This search covers 13 crystals of space group Pm. The target is a density of 11.580 g/cm³, within 0.200 g/cm³, calculated with PET-OMat-S in UPET 0.3.1 for one candidate at a time. Known values of the mean atomic mass for the candidates are as follows.

| candidate | mean atomic mass (u) |
|---|---|
| Sr2VSbO6 | 44.39 |
| ScGa2InN4 | 44.41 |
| Al3Ga2InTe4S4 | 69.56 |
| HfNi3Si3Ge | 63.93 |
| Ti2TaNbO8 | 41.47 |
| MnFe4Pd3Pt2 | 98.77 |
| Fe2Ni3Pd3 | 75.88 |
| ScGeSnSb3Te8 | 115.88 |
| NiPdSiGe | 66.46 |
| La2LuAlO6 | 57.58 |
| MgZnCd2S4 | 55.34 |
| ZnAl6SiN8 | 22.96 |
| CoNi2PtSi2Ge2 | 71.60 |

Among crystals of space group Pm, a higher mean atomic mass has in earlier results mostly gone with a higher density. The search makes use of this. Starting with Al3Ga2InTe4S4, the result is 4.416 g/cm³. This is too low, so a crystal with a higher mean atomic mass is taken next: MnFe4Pd3Pt2, whose mean atomic mass is 98.77 u. It gives 11.634 g/cm³. With the target at 11.580 g/cm³, this result is close enough, and the search concludes with this crystal.